Biaxial strain in the (0001) plane as a control on the volume per atom of CdGeN2 (P3m1)

We ask at which biaxial strain in the (0001) plane the volume per atom of CdGeN2 (P3m1) reaches 14.433 Å³, within 0.030 Å³, and answer this with PBE calculations in Quantum ESPRESSO 7.5. No settings other than 0, +1, +2 and +3 % were considered in the runs.

The first run, at 0 %, gives 14.013 Å³. The current value is too low, and the physics offers a clear guide here: stretching a crystal usually gives it more volume. Following this, the search turns to +2 %, where the value is 14.431 Å³. With the result now inside the tolerance, the search ends. It required two runs in all.